Here it is shown how the strain along [1-100] under uniaxial stress can be found at which the transverse strain of GaN (wurtzite) equals 0.6 % to within 0.1 %. Each run is a calculation with Stillinger-Weber in LAMMPS. Calculations can be run only at the following settings: -2.4, -1.2, +1.2 and +2.4 %.

The search is started at +1.2 %, where -0.3 % is obtained. So far the result is too low. It is known that a crystal that is stretched in one direction usually shrinks across it. Accordingly, -1.2 % is tried next, and 0.3 % is obtained.

From the last two runs, a straight line gives about -2.4 % for the target. The closest available setting, -2.4 %, is chosen, and 0.7 % is found. The difference from the target, 0.6 %, is now within the tolerance, so the search can be ended.